We want the mean nearest-neighbour distance of Ti3NiSi4 (Pm) to come to 2.4070 Å, within 0.0010 Å, and ask which pressure achieves this. The answer comes from PBEsol calculations in VASP. We can carry out runs at 0, 2.5, 5 and 7.5 GPa and at no other settings.

We begin at 2.5 GPa and obtain 2.4220 Å. So far the value is too high. Physics gives a clear hint here: pressure usually brings the atoms closer together. Following that hint, we move to 7.5 GPa and obtain 2.4076 Å. That is close enough to the target of 2.4070 Å, so we stop.